### Which of the crystals of space group Pa-3 has the wanted minimum direct gap

Which of 12 crystals of space group Pa-3 has a minimum direct gap of 2.60 eV, within 0.20 eV? To find out, we calculate the minimum direct gap with LAK in VASP for one candidate after another. Before the search, we already know the mean atomic mass of each candidate, as listed below.

| candidate | mean atomic mass (u) |
|---|---|
| MgSe2 | 60.7 |
| SiO2 | 20.0 |
| MgO2 | 18.8 |
| PtN2 | 74.4 |
| MgH2 | 8.8 |
| MgS2 | 29.5 |
| OsSe2 | 116.1 |
| InHO2 | 37.0 |
| LuHO2 | 52.0 |
| ScHO2 | 19.5 |
| AlAs | 51.0 |
| AlHO2 | 15.0 |

In earlier results for crystals of space group Pa-3, the minimum direct gap was mostly smaller when the mean atomic mass was higher. The next candidate is chosen with this in mind.

The first candidate is AlHO2, whose minimum direct gap comes out at 6.66 eV.

Since the result exceeds the target, the next choice is PtN2, whose mean atomic mass of 74.4 u is higher. It yields 1.73 eV.

From a linear estimate based on the last two results, the target should lie at a mean atomic mass of roughly 63.9 u. We take MgSe2, whose mean atomic mass of 60.7 u is nearest, and get 2.56 eV.

This crystal is the one the search was for. It took three runs to find it.